## ScAl2N3 (P3m1): mean nearest-neighbour distance against biaxial strain in the (0001) plane

This section determines, by revTPSS calculations in VASP 6.6.1, the biaxial strain in the (0001) plane that brings the mean nearest-neighbour distance of ScAl2N3 (P3m1) to 1.938 Å within 0.001 Å. Only the settings -1, 0, +1 and +2 % can be computed.

Starting at 0 %, the result is 1.929 Å. It is known that stretching a crystal usually moves its atoms apart. With the present value too low, the next run uses +2 % and gives 1.937 Å. The deviation from 1.938 Å is within the tolerance. The search is complete after two runs.